Which of the 8 crystals that contain carbon has a band gap of 2.87 eV, give or take 0.20 eV? I checked one candidate at a time with LDA calculations in SIESTA 5.4.2. These calculations start from structures that had already been relaxed with r2SCAN+D3(BJ).

Below is the mean atomic mass of each candidate, which was known beforehand.

```
candidate        mean atomic mass (u)
ZnH6C2 (P2_1/c)                    11
H2C7S6 (P-1)                       19
FeC5O5 (C2/c)                      18
MnC2O6 (P2_1/c)                    19
H5SeC9ClO (P-1)                    14
HC (Pbca)                           7
Si5Ge2C5 (Cm)                      29
C4S3N5 (P-1)                       18
```

The guide here was a trend from earlier results for crystals that contain carbon, in which a higher mean atomic mass mostly comes with a smaller band gap.

I started with H2C7S6, which gave 0.86 eV. That is too low, so the next candidate needed a lower mean atomic mass: ZnH6C2, with 11 u. It gave 4.22 eV. The last two results, joined by a straight line, point to a mean atomic mass of about 14 u. Among those left, H5SeC9ClO is closest with 14 u. Its result was 1.12 eV. Unfortunately, the search ended without finding it. What the results and the search rule point to is a mean atomic mass between 11 u and 14 u, and there is no untested candidate left in that range. The closest value was that of ZnH6C2, at 4.22 eV.